Candidates from 9 crystals that contain nitrogen are calculated one by one with r2SCAN+SOC in the unnamed plane-wave code until one has a maximum zone-centre phonon frequency without LO shift of 522.01 cm⁻¹ within 10.00 cm⁻¹. Earlier calculations give the following values of mean nearest-neighbour distance for the candidates.

| candidate | mean nearest-neighbour distance (Å) |
|---|---|
| TiN (rock salt) | 2.116 |
| GaN (wurtzite) | 1.946 |
| HfN (rock salt) | 2.262 |
| InN (zinc blende) | 2.164 |
| AlN (wurtzite) | 1.888 |
| BN (wurtzite) | 1.561 |
| Sc3AlN4 (Cmmm) | 2.175 |
| InN (wurtzite) | 2.161 |
| ZrN (rock salt) | 2.293 |

Among crystals that contain nitrogen, a larger mean nearest-neighbour distance has mostly gone with a lower maximum zone-centre phonon frequency without LO shift in earlier results. The choice is guided by this.

We start with GaN, whose maximum zone-centre phonon frequency without LO shift comes out as 696.89 cm⁻¹. This is too high, so a crystal with a larger mean nearest-neighbour distance follows: TiN (2.116 Å), which gives 523.15 cm⁻¹. After two runs, TiN meets the target with 523.15 cm⁻¹.